### Which of the crystals that contain gallium has the wanted minimum direct gap

Among 13 crystals that contain gallium, we looked for one with a minimum direct gap of 3.6 eV, within 0.2 eV. The minimum direct gap was calculated with B3LYP in VASP 6.6.1, candidate by candidate. Before these calculations, the structures were relaxed with PBE.

For each candidate, the mean atomic mass was known in advance. The table gives it.

| candidate | structure | mean atomic mass (u) |
|---|---|---|
| ScAl2GaN4 | P3m1 | 28 |
| ScGaBN3 | P3m1 | 28 |
| Al2GaSb2As | P3m1 | 74 |
| GaIn5P6 | P3m1 | 69 |
| Ga8Sb3As3P2 | P3m1 | 76 |
| AlGaN2O8 | C2 | 21 |
| GaIn3As4 | P-43m | 89 |
| Ga3As2P | P3m1 | 65 |
| GaN | P6_3/mmc | 42 |
| Sc2GaN3 | P-3m1 | 34 |
| Ga5As2P3 | I-4m2 | 59 |
| GaIn5N6 | P3m1 | 61 |
| GaP | zinc blende | 50 |

For crystals that contain gallium, earlier data linked mean atomic mass and minimum direct gap. A higher mean atomic mass mostly came with a smaller minimum direct gap. That guided which candidate we tried. We started with GaIn3As4. It gave 0.6 eV. The value fell short, so we moved to a lower mean atomic mass. GaP, at 50 u, gave 2.8 eV. The linear estimate gave a mean atomic mass of about 36 u. Sc2GaN3, at 34 u, was the nearest candidate left. Its result was 3.6 eV. The crystal matched the target. We stopped here.